Among 10 films with (11-20) faces that contain sulfur, a crystal with an electron affinity of 3.3 eV within 0.1 eV is sought. The electron affinity is calculated for one candidate at a time, with PBE in GPAW.

The mean nearest-neighbour distance of each candidate is known from earlier calculations and is listed below.

```
candidate,crystal structure,film,mean nearest-neighbour distance (Å)
InCuSeS(11-20),R3m,4.0 Å,2.36
BaAg2S2(11-20),P-3m1,6.6 Å,2.66
ZnHgS2(11-20),R3m,6.0 Å,2.35
RbYS2(11-20),R-3m,6.1 Å,2.82
ZnCdSeS(11-20),P3m1,8.2 Å,2.41
AlInS3(11-20),R3c,9.5 Å,2.35
BaPbSeS(11-20),R3m,6.8 Å,2.81
MgCdSeS(11-20),R3m,4.2 Å,2.44
LiScS2(11-20),R-3m,5.5 Å,2.48
ZnHgSeS(11-20),P3m1,8.3 Å,2.40
```

Earlier results for films with (11-20) faces that contain sulfur show that those with a larger mean nearest-neighbour distance mostly have a smaller electron affinity. For films with (11-20) faces that contain sulfur, this is used to guide the choice. Calculation of the first candidate, AlInS3(11-20), yields 4.8 eV. With the result too high, BaAg2S2(11-20) is calculated next, as its mean nearest-neighbour distance of 2.66 Å is larger. The value obtained is 2.9 eV. A smaller mean nearest-neighbour distance is sought because the last value is too low. The candidate LiScS2(11-20) (2.48 Å) is taken and gives 3.8 eV. For the target of 3.3 eV, the mean nearest-neighbour distance of the wanted crystal is placed between 2.48 Å and 2.66 Å by the results so far and the search rule. No remaining candidate was found in this range. Of the three runs made, the closest result was given by BaAg2S2(11-20), at 2.9 eV.